I looked for the biaxial strain in the (001) plane at which AlInSbP (Pmm2) has a maximum zone-centre phonon frequency without LO shift of 362 cm⁻¹, within 2 cm⁻¹. The runs used PBE in GPAW. We can only run it at -2, -1, 0, +1 and +2 %.

I started at 0 %. That gave 350 cm⁻¹. The value was too low. With one point I didn't know the direction, so I tried −2 %. That gave 367 cm⁻¹.

Drawing a straight line through the last two points gives about −1.4 %. The closest I could run was −1 %, which gave 358 cm⁻¹. Neither −2 % nor −1 % is within the tolerance, though 362 cm⁻¹ lies between their results. They are neighbours, so nothing is left to try. The nearer one is −1 %, at 358 cm⁻¹. A linear estimate gives about −1.4 %.